Searching among crystals that contain oxygen for a chosen maximum zone-centre phonon frequency without LO shift

Here we search among 11 crystals that contain oxygen for a crystal with a maximum zone-centre phonon frequency without LO shift of 1000 cm⁻¹, give or take 10 cm⁻¹. Each candidate is calculated separately with revPBE in SIESTA 5.4.2.

We can draw on earlier calculations here, since they give the mean nearest-neighbour distance of every candidate. The table that follows summarizes them.

| candidate | mean nearest-neighbour distance (Å) |
|---|---|
| SnSiO4 (Cmmm) | 1.870 |
| LiRhO2 (Fd-3m) | 2.127 |
| CsClO4 (F-43m) | 1.827 |
| TiWO4 (Cmmm) | 1.998 |
| ScAlIn2O4 (P-3m1) | 2.120 |
| ScAlCu2O4 (P-3m1) | 1.926 |
| CrWO6 (P4/mmm) | 1.854 |
| BaZrO3 (cubic perovskite) | 2.302 |
| ScInO3 (cubic perovskite) | 2.213 |
| HgAs2O6 (P-31m) | 1.956 |
| ZrSiO4 (Cmmm) | 1.879 |

We can let earlier results guide the search. Among crystals that contain oxygen, those with a larger mean nearest-neighbour distance have mostly shown a lower maximum zone-centre phonon frequency without LO shift.

1. The first candidate is CrWO6, and the calculation gives a maximum zone-centre phonon frequency without LO shift of 836 cm⁻¹.
2. Since the result is too low, the next candidate should have a smaller mean nearest-neighbour distance. CsClO4, at 1.827 Å, gives 996 cm⁻¹.

That is close enough to 1000 cm⁻¹, which makes this crystal the one we wanted. We needed two runs to find it.